# A wanted volume per atom for Sb2Se3 (Pnma) by adjusting the strain along [010] under uniaxial stress

Sought: the strain along [010] under uniaxial stress that brings the volume per atom of Sb2Se3 (Pnma) to 27.936 Å³, within 0.010 Å³. Each run uses PET-MAD-S 1.6+D3(BJ) in UPET. Only the settings 0, +1, +2 and +3 % are available for calculation, and no values in between can be run.

At 0 %, the first calculation gives 27.867 Å³. It is known that stretching a crystal usually gives it more volume. Because the current value is too low, the next run used +2 % and obtained 28.018 Å³.

Drawing a straight line through the last two results puts the target near +0.9 %. The run at +1 %, the nearest setting, gives 27.941 Å³. That result is within the tolerance, and the search stops after three runs.

Each run mentioned above appears in the table below, listed in the order it was made.

| strain (%) | volume per atom (Å³) |
|---|---|
| 0 | 27.867 |
| 2 | 28.018 |
| 1 | 27.941 |